Locating a target density of states near the Fermi level within a set of crystals that contain zirconium

To find a crystal among 13 crystals that contain zirconium with a density of states near the Fermi level of 0.687 states/eV per atom (within 0.030 states/eV per atom), candidates were calculated one after another at the RPBE level using VASP. From earlier calculations, the volume per atom is available for all candidates. These values are listed below.

```
candidate  structure  volume per atom (Å³)
Zr2Nb2CN        P4mm                15.425
ZrHf2TaN4      I-4m2                11.713
ZrHf2NbN4      I-4m2                11.754
ZrB2          P6/mmm                10.441
Zr2Ti3N5      I4/mmm                10.959
ZrHfN2         P-6m2                12.110
ZrHf2TiN4      I-4m2                11.565
ZrHfAlN3        P3m1                11.083
ZrHfTiN3        P3m1                11.380
ZrHfCrN3        P3m1                11.067
ZrTiSi2         Pmmn                17.043
Zr6FeTe2       P-62m                21.673
ZrHf            Cmmm                23.205
```

For crystals that contain zirconium, earlier results indicate that the density of states near the Fermi level is mostly higher where the volume per atom is larger. We use this to guide the choice. The search starts with ZrHf2TiN4, which yields a density of states near the Fermi level of 0.369 states/eV per atom. Being too low, this led us to a candidate with a larger volume per atom, namely Zr2Nb2CN (15.425 Å³), for which the calculation gives 0.676 states/eV per atom. With this result, the search has found the crystal it was looking for, after two runs.